In6As5P (Pm): the share of In replaced by Al needed for a target lattice parameter c

This search finds the share of In replaced by Al that gives In6As5P (Pm) a lattice parameter c of 9.786 Å, within 0.040 Å. Each run is an r2SCAN calculation in VASP. No setting other than 0, 16.7, 66.7, 83.3 and 100 % can be run.

Starting at 16.7 %, the value is 10.399 Å. This is too high, and a single run does not show which way to go. A second run at 83.3 % gives 9.906 Å. A straight line through the last two runs reaches the target at about 100 %. The nearest available setting, 100 %, gives 9.770 Å. The value falls within the tolerance, and no further runs are needed.